## Si2GeSnO8 (P2/m): choice of biaxial strain in the (001) plane for a target minimum direct gap

Question: which biaxial strain in the (001) plane brings the minimum direct gap of Si2GeSnO8 (P2/m) to 2.489 eV, within 0.040 eV? Method: r2SCAN in VASP 6.6.1. The geometries used here come from an earlier relaxation with PBE. The choice of setting is limited to -2.4, -1.2, 0, +1.2 and +2.4 %.

The first calculation is done at 0 %. It gives 2.846 eV. The value lies above the target. A second point is needed. At −1.2 %, the result is 3.032 eV.

By a straight line through the last two results, the target lies at about +2.3 %. +2.4 % is the nearest setting that can be used. It gives 2.508 eV. That is within the allowed distance from 2.489 eV. The search is complete.